## Matching a wanted electron affinity among films that contain oxygen

The task: find among 9 films that contain oxygen one whose electron affinity is 3.43 eV, within 0.09 eV. I worked through the candidates one at a time with LDA in VASP. The atomic positions and cells had been relaxed with PBE before I ran these calculations.

Earlier calculations already give the band gap of each candidate, and I have collected them in the table below.

```
candidate	crystal structure	film	band gap (eV)
LaNbO4(001)	I4_1/a	5.9 Å	4.1
Ge2N2O(010)	Cmc2_1	11.7 Å	1.7
CdPdO2(110)	Pmna	7.0 Å	0.3
KCaCO3F(11-20)	P-6m2	12.9 Å	3.9
ScTaO4(001)	P2/c	10.3 Å	3.2
ZrO2(001)	P2_1/c	5.3 Å	3.8
HfO2(110)	I4_1/amd	5.7 Å	3.7
MgSnO3(11-20)	R-3	10.7 Å	1.2
Cu2O(111)	Pn-3m	7.5 Å	0.5
```

Earlier results for films that contain oxygen show that those with a larger band gap mostly have a smaller electron affinity, and I used this to guide my choice.

1. First up is Cu2O(111), with an electron affinity of 4.72 eV.
2. Since the value is too high, I chose Ge2N2O(010), with a band gap of 1.7 eV, which is larger. The result is 5.25 eV.
3. The rule of thumb failed for Ge2N2O(010), whose result moved away from the target. So the band gap is only part of the picture, and I continued. Since the value is too high, I chose LaNbO4(001), with a band gap of 4.1 eV, which is larger. The result is 3.08 eV.
4. A linear estimate points to a band gap of roughly 3.7 eV. Among the remaining crystals, HfO2(110) is closest at 3.7 eV, and its result is 3.41 eV.

This is the crystal I was looking for, and the search ends after four runs.